### Searching among titanium-doped crystals that contain nitrogen for a given substitution energy

We now seek, among 14 titanium-doped crystals that contain nitrogen, a crystal with a substitution energy of −2.830 eV, allowing 0.100 eV. The substitution energy is obtained with PBEsol in VASP for one candidate after another.

For each candidate, the distance to the site's neighbours is already known from previous calculations, and the table below gathers them.

```
candidate  crystal structure                      defect  mean distance to neighbours (Å)
Sc4AlN5                 I4/m  Ti-doped, cell of 30 atoms                             2.13
Ga2InN3               P6_3mc  Ti-doped, cell of 36 atoms                             1.93
ZrHf2CN2              I4/mmm  Ti-doped, cell of 30 atoms                             2.23
TaNb2VN4                Pmm2  Ti-doped, cell of 32 atoms                             2.15
Zr3HfN4                 Cmmm  Ti-doped, cell of 32 atoms                             2.22
Zr2TaNbN4               Pmm2  Ti-doped, cell of 32 atoms                             2.19
WMoN2                   P3m1  Ti-doped, cell of 36 atoms                             1.99
Sc5AlN6                 C2/m  Ti-doped, cell of 24 atoms                             2.13
AlGa2N3                 Immm  Ti-doped, cell of 30 atoms                             2.11
Al2GaInN4              P-42m  Ti-doped, cell of 32 atoms                             1.99
Hf4CN3                 Pm-3m  Ti-doped, cell of 32 atoms                             2.24
NbN                  WC type  Ti-doped, cell of 36 atoms                             2.20
Zr4Ru2N                Fd-3m  Ti-doped, cell of 28 atoms                             2.60
ZrHfN2                P4/mmm  Ti-doped, cell of 32 atoms                             2.25
```

In earlier results for titanium-doped crystals that contain nitrogen, the crystals whose distance to the site's neighbours is larger mostly have a substitution energy that is higher. This trend guides the choice. We begin with Ti-doped AlGa2N3 and obtain −2.026 eV. Too high. Following the rule of thumb, we choose Ti-doped WMoN2, whose distance to the site's neighbours of 1.99 Å is smaller, and find −1.972 eV. Contrary to the rule of thumb, Ti-doped WMoN2 lies further from the target. Evidently the distance to the site's neighbours is not the whole story, and we continue. To bring the value down, we move to a smaller distance to the site's neighbours and take Ti-doped Ga2InN3, at 1.93 Å. The calculation gives −2.862 eV. With this, the crystal that matches the target of −2.830 eV has been found.